At which biaxial strain in the (0001) plane does the volume per atom of IrRu (WC type) reach 13.75 Å³, within 0.03 Å³? Calculations with rev-vdW-DF2 in VASP 6.6.1 can answer this. Runs were possible at a fixed set of settings only. These were -3, -2, -1 and 0 %.

A first calculation at 0 % gives 13.94 Å³. The search tries -1 % next and gets 13.75 Å³. The reason for this choice is simple. The value was too high, and stretching a crystal usually gives it more volume. That meets the target of 13.75 Å³, so the search is over.